In this exercise we ask at which pressure the minimum direct gap of MnHO2 (P2_1/c) reaches 1.685 eV, within 0.010 eV. We answer it with PBE+U calculations in SIESTA. Only the settings 0, 4, 8 and 16 GPa are open to us, so we work with these.

Run one is at 0 GPa and yields 1.778 eV.

We began at one end of the range and got a value above the target. The search can only continue in one direction now. Trying 8 GPa gives 1.600 eV.

A straight line through the last two runs reaches the target at about 4.2 GPa. The nearest available setting is 4 GPa, and it gives 1.688 eV.

This is within the tolerance, so the search ends here.